Choosing the biaxial strain in its plane that gives Sb2Se3 (single layer) a wanted minimum direct gap

We look for the biaxial strain in its plane at which Sb2Se3 (single layer) has a minimum direct gap of 0.65 eV. A deviation of up to 0.01 eV is accepted. The calculations use PBEsol in Quantum ESPRESSO. The only settings that can be computed are 0, +1, +2 and +4 %.

The first setting tried is 0 %. The calculation gives 0.79 eV. With the starting setting at the edge of what is available and its result above the target, the search can only proceed in one direction. It moves to +1 %, where the calculation returns 0.76 eV.

By a linear estimate, the target lies at about +4.7 %. We take the nearest available setting, +4 %. The result is 0.65 eV. This is within the tolerance of the target. The search stops here.

Here is the complete list of runs described above. They appear in the order in which they were carried out.

\begin{tabular}{lr}
\hline
strain (\%) & minimum direct gap (eV) \\
\hline
0 & 0.79 \\
1 & 0.76 \\
4 & 0.65 \\
\hline
\end{tabular}